Calculations with EAM (LAMMPS) were run on one candidate after the other to find which of 11 crystals of space group C2/m has a density of 10.76 g/cm³, with a tolerance of 0.40 g/cm³.

The mean atomic mass is already known for every candidate and is listed below.

```
candidate    mean atomic mass (u)
CoW7                        168.2
CoCu3                        62.4
Co2Ni4Pt3                   104.2
TiW2                        138.5
Fe4Ni3Pt                     74.3
Fe2CoNi3Pd2                  69.9
FeNi4                        58.1
AlNi                         42.8
Ni3Pt2                      113.2
Al4Ni                        33.3
Fe3Co2                       57.1
```

The choice of candidates was guided by earlier results for crystals of space group C2/m, in which those with a higher mean atomic mass mostly show a higher density.

First in line is Co2Ni4Pt3, yielding 14.49 g/cm³.

The value lies above the target. The search therefore moves to Fe2CoNi3Pd2, whose mean atomic mass of 69.9 u is lower, and obtains 9.42 g/cm³.

A straight line through the last two results puts the target at a mean atomic mass of about 79.0 u. Of the remaining candidates, Fe4Ni3Pt comes nearest (74.3 u) and gives 10.78 g/cm³.

This matches 10.76 g/cm³ within the tolerance, and the search ends with this crystal.